To find the shear strain between [100] and [010] that brings the mean nearest-neighbour distance of MoP2 (Cmc2_1) to 2.263 Å within 0.001 Å, runs with PBEsol in GPAW are made at several settings. Runs could be performed at 0, +1.5, +3 and +4.5 % and at no other settings.

At 0 %, the first run yields 2.267 Å.

With the first run placed at the extreme end of the range and its result too high, the search could only move in one direction. +3 % was therefore tried next, giving 2.260 Å.

The last two runs, joined by a straight line, point to about +1.7 %. The closest available setting, +1.5 %, gives 2.263 Å.

The result falls within the tolerance, which concluded the search.